**Search among crystals of space group P3m1 for a target shear modulus**

Which of 9 crystals of space group P3m1 reaches a shear modulus of 23 GPa? A deviation of up to 2 GPa is accepted. The candidates are calculated one after the other, using r2SCAN+rVV10 in VASP. The following table gives the mean nearest-neighbour distance of the candidates. These values come from earlier calculations.

```
candidate  mean nearest-neighbour distance (Å)
Al3AsP2                                   2.38
Ga3P2N                                    2.15
Ge3Te2Se                                  2.76
In3AsP2                                   2.56
MgCdHgS3                                  2.49
HfSeS                                     2.58
MgCdHgTe3                                 2.81
MgCdHgSe3                                 2.61
Ga3AsP2                                   2.37
```

Earlier results for crystals of space group P3m1 show a trend. Those with a larger mean nearest-neighbour distance mostly have a lower shear modulus. This guides the choice of candidates. The search starts with Ga3AsP2. The calculated shear modulus is 54 GPa. The last result is too high. A crystal with a larger mean nearest-neighbour distance is next. This is Ge3Te2Se, with a mean nearest-neighbour distance of 2.76 Å. It gives 27 GPa. Since the value is too high, MgCdHgTe3 follows. Its mean nearest-neighbour distance of 2.81 Å is larger. The calculation gives 13 GPa. Outcome: no crystal found. Range expected for the mean nearest-neighbour distance: 2.76 Å to 2.81 Å. This range follows from the results so far and the search rule. No untried candidate lies within it. Closest result: 27 GPa, obtained for Ge3Te2Se. Runs made in total: three runs.